Target: an effective electron mass of 0.552 mₑ, within 0.050 mₑ, among 10 crystals of four elements. Each candidate is calculated in turn using revPBE in SIESTA.

The table sets out the band gap of every candidate, as known from earlier calculations.

| candidate | structure | band gap (eV) |
|---|---|---|
| ZnInSiN3 | Cc | 1.519 |
| HfTiN2F2 | P-4m2 | 2.209 |
| LaYAl2O6 | R32 | 4.475 |
| Zn3Cd2TeSe4 | Imm2 | 0.541 |
| Na2Li2SeS3 | P3m1 | 0.882 |
| Ti2SiPb3O9 | P4/mmm | 1.244 |
| ZrHfGe2O8 | I-4 | 3.630 |
| YScGaN3 | I4mm | 0.548 |
| Sc2GaInO6 | Cm | 2.453 |
| Sc4AlGaN6 | Cm | 1.078 |

In crystals of four elements, as earlier results show, a larger effective electron mass mostly accompanies a larger band gap. The search uses this as a guide. A first calculation, for Zn3Cd2TeSe4, gives 0.070 mₑ. The result falls short, so a larger band gap is tried: Sc4AlGaN6, at 1.078 eV, gives 0.573 mₑ. The result is close enough to the target, and the search among crystals stops here.